For W3MoSe4S4 (Cm), which biaxial strain in the (100) plane gives a band gap of 0.852 eV? A result within 0.004 eV counts. We find out with PW91 in GPAW. We did not relax the structures with the same method. That step was done with PBE+D3(BJ). Keep the available settings in mind. They are -1.6, -0.8, 0, +0.8 and +1.6 %, and nothing in between.

At 0 %, the first run gives 0.831 eV.

Too low. We do not yet know which way the setting should move. A second run at +1.6 % gives 0.794 eV.

Draw a straight line through the last two results. It hits the target near -0.91 %. We run at -0.8 %, the closest setting we have, and get 0.853 eV.

This is close enough to the target of 0.852 eV, and we stop after three runs.